### Finding the share of Sc replaced by La that gives ScAs (rock salt) the wanted mean nearest-neighbour distance

We want the share of Sc replaced by La at which ScAs (rock salt) has a mean nearest-neighbour distance of 3.011 Å, to within 0.020 Å. To find it we run PET-OMAD-S in UPET 0.3.1 at several settings. The setup allows runs at 0, 25, 50, 75 and 100 % and at nothing in between.

At 0 % the result is 2.706 Å. With the first run at an end of the range and its value too low, there is just one side left to search. Next in line is 25 %, giving 2.823 Å. A linear estimate from the last two runs points to about 65 %. We run at the closest available setting, 75 %, and get 3.000 Å. That is within the tolerance, so the search ends here.